Dependence of the Poisson's ratio of Pt (fcc) on share of Pt replaced by Ir

This experiment determines, with PET-OMAD-S in UPET, the share of Pt replaced by Ir at which Pt (fcc) has a Poisson's ratio within 0.0100 of 0.4249. No setting other than 0, 25, 50, 75 and 100 % can be used in the runs.

At 75 % the first result is 0.2469. Below target, direction unknown. Second run at 100 %: 0.2247. Since the last step increased the distance to the target, the search turns to the other side, at 50 %, where the result is 0.2925. The change was in the right sense but too small. A run further along, at 25 %, yields 0.3483. Not far enough yet. The next setting, 0 %, lies further in the same direction and returns 0.4283. This is within the tolerance, and the search ends.